Calculations with PBE in VASP 6.6.1 determine the strain along [001] under uniaxial stress that brings the volume per atom of SiGeO4 (C222_1) to 15.568 Å³ within 0.020 Å³. Only the settings -1, 0, +1 and +2 % are available for runs.

At 0 % the value is 15.302 Å³. The result is too low, and stretching a crystal usually gives it more volume. The search therefore continues with +1 %, giving 15.428 Å³.

The last two runs, joined by a straight line, put the target near +2.1 %. At +2 %, the closest setting available: 15.563 Å³. This meets the target: 15.563 Å³ at +2 %, reached in three runs.